Calculations with HSE06@PBE in GPAW are used to find the pressure at which the band gap of SrHfAl2O6 (R32) comes to 5.78 eV, within 0.01 eV. All calculations were performed on structures previously relaxed with r2SCAN. The runs are limited to 0, 4, 8 and 16 GPa, and no other settings can be calculated.

A first run was made at 0 GPa, giving 5.62 eV.

The first run was made at an end of the available range, and the value obtained was too low. Only settings on one side therefore remain, and 8 GPa is used next. A value of 5.78 eV is obtained. The tolerance is met, so the search is ended here.